# Finding the strain along [11-20] under uniaxial stress that gives YScIn2N4 (R-3m) a chosen band gap

For YScIn2N4 (R-3m), we look for the strain along [11-20] under uniaxial stress that gives a band gap of 1.71 eV, to within 0.02 eV. Each run is an LDA calculation in SIESTA 5.4.2. We did not relax the structures with the same method: that step had already been done with r2SCAN. The choice is restricted to -4.5, -3, -1.5 and 0 %, since these are the only settings at which a run can be made.

Starting at 0 %, we find 1.83 eV. Starting at an end of the range gave a value that was too high. That leaves a single direction to search in, and the next choice is -3 %. It yields 1.54 eV. A linear estimate from the last two runs puts the target near -1.2 %. The nearest setting we can use is -1.5 %, and it gives 1.71 eV. The search is finished, since this value is close enough to 1.71 eV. It took three runs.